**A search among crystals that contain gallium for a prescribed minimum direct gap**

The target is a minimum direct gap of 2.210 eV, within 0.200 eV, among 11 crystals that contain gallium. The minimum direct gap is obtained for one candidate at a time from HSE06 calculations in VASP. The crystal structures used here had previously been relaxed with PBE.

The known mean atomic masses of the candidates are listed in the table below.

```
candidate  structure  mean atomic mass (u)
Ga3SbP2         P3m1                 65.48
GaIn3P4        P-43m                 67.26
Ga6SbAs4P         R3                 72.56
AlGaCu2O4       P2/m                 35.97
ScGaCu2O4      P-3m1                 38.22
GaAlN2           R3m                 31.18
LaAl2GaO6         R3                 35.86
GaIn2P3        I-4m2                 65.38
AlGaSbAs        Pmm2                 73.35
Ga2InBiO6         R3                 55.92
Cs2KGaF6       Fm-3m                 48.86
```

For crystals that contain gallium, earlier results indicate that the minimum direct gap is mostly smaller where the mean atomic mass is higher. The choice of the next candidate follows this.

1. The first crystal calculated is Ga6SbAs4P, with the result 0.983 eV.
2. This is too low, so a crystal with a lower mean atomic mass is taken next: GaIn2P3, whose mean atomic mass is 65.38 u. It gives 1.484 eV.
3. A straight line through the last two results puts the target at a mean atomic mass of about 54.98 u. Ga2InBiO6 comes nearest among those left, at 55.92 u. It gives 3.645 eV.

After three runs, no crystal satisfying the criterion has been found. The results obtained and the rule that directed the search indicate a mean atomic mass in the range from 55.92 u to 65.38 u for the wanted crystal. No candidate that has not yet been tried lies in this range. The nearest value recorded is 1.484 eV, for GaIn2P3.